Control of lattice parameter c in AlGaIn2S6 (P-6m2) by pressure

The task is to determine the pressure at which the lattice parameter c of AlGaIn2S6 (P-6m2) reaches 15.24 Å, within 0.01 Å. This is addressed by calculations with PBEsol in VASP 6.6.1. Calculations are available only at the following settings: 0, 1, 2 and 3 GPa.

At 2 GPa, the initial run gives 15.19 Å.

At this stage the result is too low. It is known that pressure usually shortens the lattice parameters. The search therefore moves to 1 GPa, where the value is 15.24 Å.

This meets the tolerance, and the search is complete after two runs.